I go through 9 crystals that contain gadolinium one by one, calculating the maximum zone-centre phonon frequency without LO shift with PBE in VASP, until one is within 10 cm⁻¹ of 152 cm⁻¹.

For all candidates the mean atomic mass is known beforehand, as listed here:

```json
[
  {"candidate": "GdNiSb (half-Heusler)", "mean atomic mass (u)": 112.57},
  {"candidate": "GdScO3 (P3m1)", "mean atomic mass (u)": 50.04},
  {"candidate": "GdN (rock salt)", "mean atomic mass (u)": 85.63},
  {"candidate": "GdPd2P2 (I4/mmm)", "mean atomic mass (u)": 86.41},
  {"candidate": "GdLuO3 (P3m1)", "mean atomic mass (u)": 76.04},
  {"candidate": "KGdSeO (R3m)", "mean atomic mass (u)": 72.83},
  {"candidate": "GdCu (CsCl type)", "mean atomic mass (u)": 110.40},
  {"candidate": "NaGdO2 (I4_1/amd)", "mean atomic mass (u)": 53.06},
  {"candidate": "Gd2O3 (P-3m1)", "mean atomic mass (u)": 72.50}
]
```

In earlier results for crystals that contain gadolinium, mean atomic masses and maximum zone-centre phonon frequencies without LO shift mostly move in opposite directions, a higher mean atomic mass with a lower maximum zone-centre phonon frequency without LO shift. That guides which candidate I try. First candidate: GdPd2P2. Its maximum zone-centre phonon frequency without LO shift comes out as 436 cm⁻¹. Too high, so next a crystal with a higher mean atomic mass: GdNiSb, at 112.57 u. It gives 159 cm⁻¹. This is the crystal sought. Search finished after two runs.